Using PBEsol in VASP, we look for the strain along [0001] under uniaxial stress that brings the density of CoNi2Pt2Si4 (P3m1) to 9.083 g/cm³, within 0.006 g/cm³. Keep in mind that the settings are fixed in advance. Only -1, -0.5, 0, +0.5 and +1 % can be used.

As a starting point, we take -1 %. The result is 9.174 g/cm³.

We know that stretching a crystal usually lowers its density. With the current value too high, this points to 0 % as the next setting, which gives 9.117 g/cm³.

The last two runs define a straight line, which crosses the target at about +0.60 %. At +0.5 %, the nearest available setting, the result is 9.085 g/cm³.

With this result close enough to 9.083 g/cm³, the search ends after three runs.